The task is to find the thickness of a film with (0001) faces at which the density of states near the Fermi level of Ti (P6/mmm) reaches 1.31 states/eV per atom, within 0.02 states/eV per atom. PBE calculations in GPAW provide the answer. We relax all structures with PBEsol before these calculations. The available runs cover 7.5, 10.3, 13 and 15.8 Å and no settings in between.

The search begins at 7.5 Å, which gives 1.52 states/eV per atom.

The search opens at the extreme end of the range, and the result there is too high. That leaves settings on one side only. We run 10.3 Å next and obtain 1.32 states/eV per atom.

This lies within the tolerance around the target of 1.31 states/eV per atom, so the search stops after two runs.